Find the biaxial strain in the (001) plane that brings the strain normal to the plane of Al2CuRh (P4/mmm) to -1.48 % within 0.30 %. Calculations use PBEsol in GPAW 26.7.0. Only -2, -1, +1 and +2 % may be used as settings for the runs.

The first run, at -1 %, gives 1.38 %.

The current result is too high. Given that a crystal that is stretched in a plane usually gets thinner across it, +1 % is the sensible next choice, and it yields -1.33 %.

That is close enough to the target, so we stop here.